**Crystals of space group P3m1: a search by minimum optical phonon frequency**

Task: among 11 crystals of space group P3m1, find one with a minimum optical phonon frequency of 18.14 cm⁻¹, within 4.00 cm⁻¹. Each candidate is calculated in turn with PBE in CP2K.

Earlier calculations provide the bulk modulus. The table shows it for each candidate.

| candidate | bulk modulus (GPa) |
|---|---|
| Al3CuPt | 123.63 |
| GaIn2Sb2P | 44.88 |
| Hg3SeS2 | 46.69 |
| Cd3TeSeS | 43.38 |
| YAlIn2N4 | 126.14 |
| Cd2HgTe2S | 38.16 |
| WSiC2 | 224.41 |
| Hg2SeS | 45.43 |
| Ge3C | 84.75 |
| LuYO3 | 148.53 |
| AlInSbP | 52.07 |

Earlier results for crystals of space group P3m1 show that a higher bulk modulus mostly goes with a higher minimum optical phonon frequency. We use this to choose.

Start with Hg2SeS. The result is 22.55 cm⁻¹. That is too high. So a crystal with a lower bulk modulus is next: Cd2HgTe2S, with 38.16 GPa. It gives 20.70 cm⁻¹. This crystal fits. The search stops here.